We look among 11 crystals of three elements for one with a band gap of 2.77 eV, within 0.10 eV. The candidates are calculated one after the other with PBE+D3(BJ), using GPAW. All structures had first been relaxed with PBEsol, and the calculations were then done on them. The table below gives the mean atomic mass of each candidate, which is known in advance.

```
candidate	structure	mean atomic mass (u)
InAuSn	R-3m	144
HgPbSe2	P4/mmm	141
AlGa3O6	Cm	33
Ga3AsP2	P3m1	58
CuSbSe2	R-3m	86
Ge2CO6	C2	28
GaIn2P3	Imm2	65
ZnSnAs2	I-42d	83
Al2GaAs3	Cc	58
Zn3Se2S	P3m1	64
ZnCuAs	half-Heusler	68
```

Since earlier results for crystals of three elements show the band gap mostly to be smaller when the mean atomic mass is higher, the candidates are chosen with this in mind.

For the first candidate, HgPbSe2, the band gap comes out at 0.00 eV. The result is below the target. We therefore move to a lower mean atomic mass and take Ga3AsP2 (58 u), which gives 1.31 eV. That is too low, so the next candidate is a crystal with a lower mean atomic mass: Ge2CO6, whose mean atomic mass is 28 u. It gives 3.77 eV. The last two results, taken on a straight line, point to a mean atomic mass of about 40 u. We therefore take AlGa3O6, whose mean atomic mass of 33 u is nearest, and obtain 2.74 eV. The result fits the target, so this is the crystal in question. In all, four runs were made.